Control of minimum direct gap in BaTiO3 (cubic perovskite) by shear strain between [001] and [110]

This section searches for the shear strain between [001] and [110] that gives BaTiO3 (cubic perovskite) a minimum direct gap of 1.84 eV, with a tolerance of 0.01 eV. All runs use PBE, as implemented in Quantum ESPRESSO. The available settings are limited to 0, +1.12, +2.25 and +3.38 %.

A first calculation at 0 % gives 1.94 eV.
Settings on only one side remain after the first run, at an extreme setting, returned a value that is too high. Running +2.25 % next gives 1.84 eV.
With this result inside the tolerance, the search is complete after two runs.